**Matching a wanted effective electron mass within a set of crystals of space group R3m that contain bromine**

The aim is to find, among 8 crystals of space group R3m that contain bromine, a crystal whose effective electron mass is 0.15 mₑ to within 0.01 mₑ. Candidates are calculated one after another using PBE in GPAW. Earlier calculations provide the minimum direct gap for every candidate, as given in the following table.

```
candidate  minimum direct gap (eV)
Y2CdP2Br2                      0.5
KAgIBr                         2.2
Sr2IBrCl2                      4.3
NaAgIBr                        2.0
RbAgIBr                        2.2
NaAgBrCl                       2.3
CuAgBr2                        0.4
LiAgIBr                        2.0
```

Previous calculations on crystals of space group R3m that contain bromine show that a larger effective electron mass is mostly found together with a larger minimum direct gap. The next candidate is chosen with this in mind.

The first candidate is RbAgIBr, with an effective electron mass of 0.28 mₑ. Being too high, the last result points to a smaller minimum direct gap. Y2CdP2Br2, with 0.5 eV, is calculated next and gives 0.22 mₑ. The value lies above the target. Moving to a smaller minimum direct gap, the next choice is CuAgBr2 (minimum direct gap: 0.4 eV), with the result 0.14 mₑ. This candidate satisfies the target within the tolerance, which completes the search after three runs.